### Selecting crystals that contain germanium by effective hole mass

The target is an effective hole mass of 0.11 mₑ, within 0.02 mₑ, among 8 crystals that contain germanium. Each candidate is calculated in turn with LDA, using CP2K 2026.2. Structural relaxation preceded these calculations and was done with rev-vdW-DF2. The table lists the band gap for each candidate, known from earlier calculations.

```
candidate          band gap (eV)
Ge7SnSe8 (Cm)               0.58
GeSnO2 (Aem2)               1.42
GeSn3O4 (Cm)                1.27
MgGeO2 (C2/m)               2.12
Ge4Se3S (Pmc2_1)            0.68
Sc2Ge2Te5 (P-3m1)           0.61
ZnGeO2 (C2/m)               0.77
ScGe2SbTe5 (P3m1)           0.38
```

Among crystals that contain germanium, a larger band gap has mostly gone with a larger effective hole mass in earlier results, and the search uses this to choose.

A first calculation, for MgGeO2, yields 0.68 mₑ.

Since the result exceeds the target, GeSn3O4 follows, its band gap being smaller at 1.27 eV. The result is 0.95 mₑ.

The rule of thumb fails for GeSn3O4, whose result moved away from the target. The search continues with this in mind, as band gap is not all that matters. With the result too high, ScGe2SbTe5 is chosen for its smaller band gap of 0.38 eV. It returns 0.11 mₑ.

This is the crystal the search was looking for, found after three runs.